At which strain along [1-100] under uniaxial stress does the uniaxial stress of MgZnSe2 (P3m1) reach 0.571 GPa, within 0.050 GPa? PBE calculations in the unnamed plane-wave code answer this. The set of possible settings consists of -1, -0.5, +0.5 and +1 % and nothing in between.

At -0.5 %, the first calculation yields -0.274 GPa.

We know that more stretching needs more tensile stress. With the current value too low, this points to +1 %, which yields 0.551 GPa.

The result meets the target 0.571 GPa within the tolerance, and we stop here after two runs.